### Screening crystals that contain tungsten by minimum direct gap

Which of 8 crystals that contain tungsten attains a minimum direct gap of 2.3 eV, within a tolerance of 0.1 eV? Candidates are calculated in turn, at the MS2 level in GPAW. All structures had been relaxed beforehand at the rev-vdW-DF2 level.

Each candidate's mean atomic mass is known from the outset and appears in the table that follows.

| candidate | mean atomic mass (u) |
|---|---|
| WMoTe3Se (P3m1) | 124 |
| WSiAs2O8 (Pm) | 41 |
| WTe2 (R3m) | 146 |
| W2TeSe3 (P3m1) | 122 |
| WMo3Te7Se (P3m1) | 120 |
| WMo3Te3Se5 (P3m1) | 104 |
| WS2 (P6_3/mmc) | 83 |
| WO2 (R3m) | 72 |

In earlier results for crystals that contain tungsten, the mean atomic masses and minimum direct gaps have mostly moved in opposite directions, a higher mean atomic mass usually meaning a smaller minimum direct gap. The selection follows this pattern. We begin with WMoTe3Se, which gives 0.7 eV. To raise the result, a candidate with a lower mean atomic mass is needed, and WO2 (72 u) is calculated next, giving 1.6 eV. Being too low, the result points towards a lower mean atomic mass. The choice falls on WSiAs2O8 (41 u), which gives 2.3 eV. As the value lies within the tolerance of the target, this crystal is the one sought, found after three runs.